Finding the biaxial strain in the (0001) plane that gives GaP (wurtzite) a chosen density

Which biaxial strain in the (0001) plane gives GaP (wurtzite) a density of 4.21 g/cm³? A deviation of up to 0.01 g/cm³ is accepted. The density is calculated with LDA in SIESTA 5.4.2. Calculations can be done for -1.5, -0.75, 0, +0.75 and +1.5 % and for no other setting.

A first calculation at +1.5 % gives 4.10 g/cm³. So far the result is too low. We know that stretching a crystal usually lowers its density. That points to +0.75 %, which gives 4.15 g/cm³.

A straight line through the last two results points to -0.15 %. The nearest setting we can use is 0 %. It gives 4.20 g/cm³. At 0 % we have 4.20 g/cm³, close enough to 4.21 g/cm³. The search ends after three runs.